Which of 9 crystals that contain cadmium has a formation energy of -0.6271 eV/atom, within 0.0500 eV/atom? Candidates are calculated one at a time with PBE in the unnamed code. From earlier runs, the mean nearest-neighbour distance of each candidate is as follows.

```json
[
  {"candidate": "ZnCd4Hg3Se8", "structure": "Cm", "mean nearest-neighbour distance (Å)": 2.6252},
  {"candidate": "Zn4CdCuO6", "structure": "Cm", "mean nearest-neighbour distance (Å)": 2.0034},
  {"candidate": "CdHg2Te2Se", "structure": "P3m1", "mean nearest-neighbour distance (Å)": 2.7911},
  {"candidate": "Cd2SeS", "structure": "Pmc2_1", "mean nearest-neighbour distance (Å)": 2.5972},
  {"candidate": "Mg3Zn4CdO8", "structure": "Pm", "mean nearest-neighbour distance (Å)": 2.0019},
  {"candidate": "Zn2Cd2TeSe3", "structure": "Pmm2", "mean nearest-neighbour distance (Å)": 2.5687},
  {"candidate": "Ba4TlCdSn2", "structure": "R-3m", "mean nearest-neighbour distance (Å)": 3.6696},
  {"candidate": "CdSn3Te4", "structure": "Pm-3m", "mean nearest-neighbour distance (Å)": 3.1672},
  {"candidate": "MgCd2O3", "structure": "P3m1", "mean nearest-neighbour distance (Å)": 2.1024}
]
```

Earlier results for crystals that contain cadmium show that those with a larger mean nearest-neighbour distance mostly have a higher formation energy. This guides the choice among the candidates. First candidate: MgCd2O3, with a formation energy of -1.4910 eV/atom. Below target, so the next pick is CdSn3Te4, whose mean nearest-neighbour distance, 3.1672 Å, is larger. Result: -0.2871 eV/atom. A linear estimate from the last two results places the target near a mean nearest-neighbour distance of 2.8665 Å. The closest remaining candidate is CdHg2Te2Se (2.7911 Å), which gives -0.2924 eV/atom. Above target, so the next pick is Zn2Cd2TeSe3, whose mean nearest-neighbour distance, 2.5687 Å, is smaller. Result: -0.5949 eV/atom. Found it. This crystal meets the tolerance after four runs.